Our aim is a mean nearest-neighbour distance of 1.837 Å for Mg4SiGeO8 (P3m1), within 0.001 Å. The setting to vary is the biaxial strain in the (0001) plane, and each run is a PBE calculation in VASP 6.6.1. Runs can be done at -1.5, 0, +1.5 and +3 %, but not at any setting in between or beyond.

A first calculation at 0 % yields 1.822 Å.

The current result is too low. Given that stretching a crystal usually moves its atoms apart, the setting +3 % is the sensible next step, and it yields 1.837 Å. That falls close enough to 1.837 Å, and the search is done.